This exercise finds the strain along [0001] under uniaxial stress giving InNi (P6/mmm) a volume per atom of 17.39 Å³, within 0.02 Å³. All runs are rev-vdW-DF2 calculations in VASP. The calculations can be set up for the following settings and no others: -1.2, 0, +1.2 and +2.4 %.

At 0 %, the first calculation yields 17.26 Å³. It is known that stretching a crystal usually gives it more volume. The value so far is too low, so the next run uses +1.2 %, with a result of 17.39 Å³. This meets the target of 17.39 Å³ within the tolerance, and the search stops.